### Finding the strain along [001] under uniaxial stress that gives CdTe (zinc blende) a chosen volume per atom

The task is to find the strain along [001] under uniaxial stress at which the volume per atom of CdTe (zinc blende) reaches 34.534 Å³, within 0.007 Å³. We answer this with SCAN calculations in GPAW 26.7.0. In this workflow the setting can take the values -1, -0.5, 0, +0.5 and +1 % and nothing in between.

The first run, at -0.5 %, gives 34.429 Å³. The next run uses +0.5 %. It was chosen because the value so far is too low and because stretching a crystal usually gives it more volume. The result is 34.500 Å³. A straight line through the last two runs reaches the target at about +0.98 %. The nearest setting available is +1 %, which gives 34.535 Å³. That is close enough to 34.534 Å³ to fall within the tolerance, and the search stops after three runs.